The transverse strain of YSc3AlInN6 (Pmm2) is to reach 0.34 % within 0.03 %. The strain along [100] under uniaxial stress needed is found by calculations with PBEsol in VASP. The available settings are limited to -1.6, -0.8, +0.8 and +1.6 %.

The first run, at +1.6 %, gives −0.33 %. It is known that a crystal that is stretched in one direction usually shrinks across it. With the value too low, this favours −0.8 %, which gives 0.17 %.

A straight line through the last two runs reaches the target at about −1.62 %. The nearest available setting, −1.6 %, gives 0.35 %. The search is complete after three runs, as this result lies within tolerance.

Below are all runs, in the order they were made.

```
strain (%)	transverse strain (%)
1.6	-0.33
-0.8	0.17
-1.6	0.35
```